**Finding a crystal with a given minimum direct gap among crystals of space group P3m1 that contain selenium**

The question is which of 9 crystals of space group P3m1 that contain selenium has a minimum direct gap of 0.20 eV within 0.05 eV. To answer it, we calculate the minimum direct gap with optB86b-vdW in VASP 6.6.1, taking the candidates one by one. The crystal structures used here had been relaxed beforehand with PBE+D3(BJ).

We already know the mean atomic mass of all the candidates, and it is given in the following table.

```
candidate,mean atomic mass (u)
HfSn2Se3S3,83.22
Mo2SeS3,61.18
Al4Te2SeS,59.27
Mo4Te3Se5,96.79
WMoSe2S2,83.64
Bi3Te2Se,160.19
In8Se7S,93.96
ZrSnSeS3,64.18
HfSnSeS3,78.73
```

For crystals of space group P3m1 that contain selenium, earlier results suggest that the mean atomic mass and the minimum direct gap tend to move in opposite directions: a higher mean atomic mass mostly comes with a smaller minimum direct gap. This helps us choose among the candidates. The first candidate is Mo2SeS3, and the calculation gives a minimum direct gap of 1.34 eV. Since the result is too high, Bi3Te2Se comes next. Its mean atomic mass of 160.19 u is higher. The calculation gives 0.21 eV. The result lies close enough to the target of 0.20 eV, and this crystal is therefore the one sought.